We look for a crystal among 8 crystals of space group P4/nmm that contain selenium with an elastic constant C13 of 74 GPa. A deviation of up to 3 GPa is accepted. Each candidate is calculated separately with Quantum ESPRESSO at the PBEsol level.

We already have mean nearest-neighbour distances for all candidates from earlier calculations. They are listed below.

```
candidate  mean nearest-neighbour distance (Å)
CsLiSe                                   2.951
KLiSe                                    2.846
RbLiSe                                   2.897
HfSnSe                                   2.777
ZrSiSe                                   2.674
HfSiSe                                   2.667
NaLiSe                                   2.687
TiSiSe                                   2.570
```

In earlier results for crystals of space group P4/nmm that contain selenium, candidates whose mean nearest-neighbour distance is larger mostly have an elastic constant C13 that is lower. We rely on this when choosing.

We start with NaLiSe. The result is 20 GPa. The result is below the target. The next candidate should have a smaller mean nearest-neighbour distance. We take TiSiSe, whose mean nearest-neighbour distance is 2.570 Å, and get 73 GPa. The result is close enough to the target. So this crystal is the one we wanted.